Here 13 crystals that contain iodine are searched for an elastic constant C44 of 9.6 GPa, within 0.3 GPa. PBE+D3 runs in CP2K take them one after another. Earlier calculations give the volume per atom of each candidate:

| candidate | structure | volume per atom (Å³) |
|---|---|---|
| Rb2IBr | P4/mmm | 41.381 |
| CuAg3I4 | P-43m | 33.170 |
| NaLaPI | P4/mmm | 29.430 |
| Ag2PbAsI | P3m1 | 27.921 |
| K4HI3 | P4/mmm | 40.688 |
| Li4PbSe2I2 | P4/mmm | 27.385 |
| CaLi4Se2I2 | P4/mmm | 26.044 |
| Cs2IBr | P4/mmm | 47.319 |
| CdHgI4 | P-4m2 | 41.975 |
| AgI | rock salt | 28.575 |
| BaLi4Se2I2 | P4/mmm | 29.548 |
| Al2GePbI2 | P3m1 | 29.208 |
| K2IBr | P4/mmm | 37.056 |

Among crystals that contain iodine, those with a larger volume per atom mostly have a lower elastic constant C44, according to earlier results. The choice follows that.

1. The first candidate is K2IBr. Its elastic constant C44 comes out as 3.0 GPa.
2. Below target, so CaLi4Se2I2 is chosen for its smaller volume per atom of 26.044 Å³. It yields 11.9 GPa.
3. Joining the last two results by a straight line points to a volume per atom of roughly 28.890 Å³. AgI lies nearest with 28.575 Å³ and yields 9.8 GPa.

Done in three runs: this crystal is the one that was looked for.